The search covers 9 films that contain yttrium. The goal is an ionisation energy within 0.100 eV of 7.014 eV, computed with PBEsol in GPAW for one candidate after another. The crystal structures had been relaxed with PBE before these calculations. The table lists the band gap of each candidate, taken from earlier calculations.

```
candidate	crystal structure	film	band gap (eV)
NaYF4(11-20)	R-3m	3.9 Å	6.7
Y2Si2O7(110)	C2/m	16.3 Å	4.2
Y2Si3N4O3(100)	P-42_1m	7.6 Å	1.4
YN(110)	rock salt	6.9 Å	1.0
YZnAsO(100)	P4/nmm	7.9 Å	1.0
YTaO4(100)	I-4m2	4.0 Å	4.3
La2YSc3In3N9(010)	–	7 Å, La at the surface	1.1
LiYNCl(11-20)	R3m	7.0 Å	2.0
YScInN3(110)	I4mm	4.7 Å	0.5
```

The choice follows a trend from earlier results for films that contain yttrium: where the band gap is larger, the ionisation energy is mostly higher as well.

We begin with YN(110). Its ionisation energy comes out as 2.924 eV.

The result lies below the target. A crystal with a larger band gap comes next, NaYF4(11-20) (6.7 eV), and gives 8.361 eV.

Since the value exceeds the target, we pick YTaO4(100), with a smaller band gap of 4.3 eV. Its result is 7.053 eV.

This crystal is the one that was looked for, so the search ends after three runs.